Search over biaxial strain in the (0001) plane for the wanted minimum direct gap of HfZnCdGeO6 (R3)

This part of the work searches over biaxial strain in the (0001) plane for HfZnCdGeO6 (R3) until its minimum direct gap matches 2.327 eV to within 0.010 eV, using PBE calculations in VASP 6.6.1. The available settings are 0, +0.75, +1.5 and +2.25 %, and nothing in between can be run.

We started at +2.25 % and got 2.102 eV. A value that is too low from the very end of the range narrows things down to one side. Our next run therefore used +1.5 %, and it returned 2.182 eV. From the last two points, a straight line hits the target at roughly +0.14 %. The closest setting on offer is 0 %, with a result of 2.321 eV. That result falls inside the tolerance, which completes the search.